Finding the right biaxial strain in the (0001) plane for a chosen band gap in BPO4 (P3_121)

We look for the biaxial strain in the (0001) plane that gives BPO4 (P3_121) a band gap of 6.81 eV, within 0.01 eV. Each run is a PBEsol calculation in VASP 6.6.1. Runs were possible at a fixed set of settings only. These were 0, +1, +2 and +3 %.

The first run is at 0 %. It gives 7.06 eV.

With +1 %, the value is 6.98 eV. This setting comes next because the first run, at one end of the range, gave a value that was too high. Only one side was left to try.

A linear estimate from the last two results points to about +3.1 %. We run the closest setting, +3 %, and get 6.81 eV.

The value is within the tolerance. No further runs are needed.